**Finding the biaxial strain in its plane that gives MgCdCl4 (single layer) a chosen band gap**

The goal is to find the biaxial strain in its plane that gives MgCdCl4 (single layer) a band gap of 4.068 eV, within 0.007 eV. Calculations with PBE in Quantum ESPRESSO are used for this. Runs are possible only at the following settings: 0, +0.8, +1.6 and +3.2 %.

The first calculation is at 0 %. The result is 4.123 eV. A value above the target at the end of the range leaves only one direction open. The run with +1.6 % comes next and gives 4.063 eV. This result is within the tolerance of the target. The search ends here. Between the runs, an interpolation puts exactly 4.068 eV at about +1.467 %.